Screening crystals of four elements by Young's modulus

We searched 13 crystals of four elements for a Young's modulus of 119 GPa (tolerance 8 GPa), calculating one candidate after another with SevenNet-l3i5+D3(BJ) in SevenNet. Earlier calculations give the volume per atom of each candidate:

| candidate | structure | volume per atom (Å³) |
|---|---|---|
| NaLi5CdBr8 | Immm | 22.47 |
| Cd3Bi2S2Cl8 | C2/m | 26.23 |
| ScAlCu2O4 | P-3m1 | 11.32 |
| LaYI2O2 | Imma | 24.92 |
| Hf2SiSnO8 | Pc | 11.24 |
| CeCuGeH | P-3m1 | 15.37 |
| BiSbTe2Se | R3m | 30.63 |
| TiPtSe2S2 | Pm | 19.31 |
| Li2TaNbO6 | P4mm | 12.68 |
| ZrHfGe2O8 | I-4 | 10.54 |
| ScGaIn4N6 | P3 | 14.72 |
| CaLiGaAs2 | P3m1 | 20.50 |
| BaSrSn2O4 | P2_1 | 18.66 |

For crystals of four elements, earlier results show that a larger volume per atom mostly goes with a lower Young's modulus. The choice of candidate follows this.

We began with BiSbTe2Se, which gives 42 GPa. The result is below the target, so we moved to LaYI2O2, whose volume per atom is smaller at 24.92 Å³. It gives 46 GPa. Since the value falls short, we chose BaSrSn2O4, with a smaller volume per atom of 18.66 Å³, and obtained 55 GPa. Too low. A smaller volume per atom should help, so ScGaIn4N6 (14.72 Å³) comes next, giving 134 GPa. From the last two runs, a linear estimate points to a volume per atom of about 15.47 Å³. CeCuGeH, with 15.37 Å³, is closest among the rest and yields 114 GPa. That identifies the crystal sought, and no further candidates are needed.